Selecting among crystals that contain cobalt by volume per atom

Calculations with PBEsol in VASP 6.6.1 are run on one candidate at a time to find which of 12 crystals that contain cobalt has a volume per atom of 23.0 Å³, within 0.1 Å³. Before any calculation of the target property, the mean atomic mass of every candidate was already available, as listed below.

| candidate | mean atomic mass (u) |
|---|---|
| In2CoAuSn6 (C2) | 119.8 |
| Co2NiPt (P4/mmm) | 92.9 |
| CoNi2PdPt (Pm) | 95.6 |
| CrCoRuSi (F-43m) | 60.0 |
| CoNiSiGe (P2_1/m) | 54.6 |
| TaCo2Ag (P4/mmm) | 101.7 |
| CdCoO3 (cubic perovskite) | 43.9 |
| FeCo (P-3m1) | 57.4 |
| Co2NiCu (I4/mmm) | 60.0 |
| MnFeCo2Ni4 (C2/m) | 57.9 |
| CoMoSi (half-Heusler) | 61.0 |
| Fe2CoAu (Pmmm) | 91.9 |

The choice of candidates followed a trend seen in earlier results for crystals that contain cobalt, where a higher mean atomic mass mostly comes with a larger volume per atom. For TaCo2Ag, the first crystal tried, the result is 13.1 Å³. The result is too low. A crystal with a higher mean atomic mass is chosen next, namely In2CoAuSn6, with 119.8 u, and the calculation gives 23.0 Å³. That result matches the target of 23.0 Å³, so this crystal is the one that was sought.